**A target mean nearest-neighbour distance among crystals of three elements**

Which of 13 crystals of three elements has a mean nearest-neighbour distance of 2.208 Å, within 0.030 Å? Candidates are calculated one at a time with PBE in VASP 6.6.1. Candidates and their known mean atomic mass:

```
candidate          mean atomic mass (u)
K2CoF4 (I4/mmm)                   30.45
MgCoO2 (Ama2)                     28.81
Li2PdO2 (Immm)                    30.46
TaGaO4 (Cmc2_1)                   52.44
MgCO3 (Pnma)                      16.86
Zr2Nb2N3 (I4/mmm)                 58.61
BeCu3O4 (Cm)                      32.96
YAl3O6 (Pm)                       26.58
CoAgAs2 (P-3m1)                   79.16
Ta3NbC4 (P-6m2)                   85.47
CdSn3O4 (Cm)                      66.57
Mg3Zn5Te8 (Cm)                    88.79
Ta2As3P (C2/m)                   102.94
```

Among crystals of three elements, a higher mean atomic mass has mostly gone with a larger mean nearest-neighbour distance in earlier results, so the choice is made with that in mind.

1. The search starts with CoAgAs2, whose mean nearest-neighbour distance comes out at 2.492 Å.
2. Too high. Next is Zr2Nb2N3, which has a lower mean atomic mass (58.61 u), giving 2.184 Å.

Close enough to 2.208 Å. This crystal is the one, found after two runs.